## Adjustment of biaxial strain in the (001) plane to set the volume per atom of Sc3InN4 (C2/m)

The biaxial strain in the (001) plane at which Sc3InN4 (C2/m) has a volume per atom of 11.507 Å³ (tolerance 0.020 Å³) is determined from a series of PBEsol calculations with VASP. Calculations are available only at -1.5, -1, -0.5 and 0 %.

An initial calculation at 0 % gives 11.551 Å³. It is known that stretching a crystal usually gives it more volume. As the value so far is too high, the search continued with -0.5 %. The result was 11.466 Å³. The search ends without a match. Settings -0.5 % and 0 % are neighbours and their results enclose 11.507 Å³, yet both fall outside the tolerance. Closest: -0.5 %, 11.466 Å³. Interpolated setting for the target: about -0.26 %.